### Finding the strain along [110] under uniaxial stress that gives MgCu4Sn (F-43m) the wanted volume per atom

The aim here is to find the strain along [110] under uniaxial stress at which MgCu4Sn (F-43m) has a volume per atom of 14.818 Å³, within 0.010 Å³. The calculations use PET-OMat-S in UPET 0.3.1. Keep in mind that results exist only at -2, -1, 0, +1 and +2 %.

At −1 %, the first result is 14.620 Å³. The value so far is too low. Since stretching a crystal usually gives it more volume, the next setting to try is 0 %, which gives 14.690 Å³. Going by a straight line through the last two runs, the target should be at about +1.8 %. Running at the nearest setting, +2 %, gives 14.822 Å³. With 14.822 Å³ at +2 %, the target of 14.818 Å³ is met after three runs.